Selecting from crystals of space group C2 by minimum direct gap

Which of 12 crystals of space group C2 has a minimum direct gap of 3.58 eV, within 0.10 eV? We calculate the minimum direct gap with PBE0@PBE in GPAW, one candidate at a time. A relaxation with PBEsol precedes these calculations and fixes the crystal structures.

The table below gives the known mean atomic mass of each candidate.

```json
[
  {"candidate": "LaYNb2O8", "mean atomic mass (u)": 45},
  {"candidate": "K2Hg3Sn2S8", "mean atomic mass (u)": 78},
  {"candidate": "MgAl2Se2S2", "mean atomic mass (u)": 43},
  {"candidate": "K2Hg3Ge2S8", "mean atomic mass (u)": 72},
  {"candidate": "AuSbP2O7", "mean atomic mass (u)": 45},
  {"candidate": "Nb2ZnCdS7", "mean atomic mass (u)": 53},
  {"candidate": "CaZn2O3", "mean atomic mass (u)": 36},
  {"candidate": "BPO4", "mean atomic mass (u)": 18},
  {"candidate": "MgGa2Se2S2", "mean atomic mass (u)": 55},
  {"candidate": "SiGeSn2O8", "mean atomic mass (u)": 39},
  {"candidate": "Si2SnO6", "mean atomic mass (u)": 30},
  {"candidate": "MgIn2Se2S2", "mean atomic mass (u)": 68}
]
```

The choice of the next candidate follows a trend seen in earlier results for crystals of space group C2: a higher mean atomic mass mostly comes with a smaller minimum direct gap.

1. For K2Hg3Ge2S8, our first candidate, the calculation yields 3.75 eV.
2. We are above the target and move to K2Hg3Sn2S8, whose mean atomic mass of 78 u is higher. This gives 3.56 eV.

Here the result agrees with the target of 3.58 eV, which identifies this crystal as the one sought.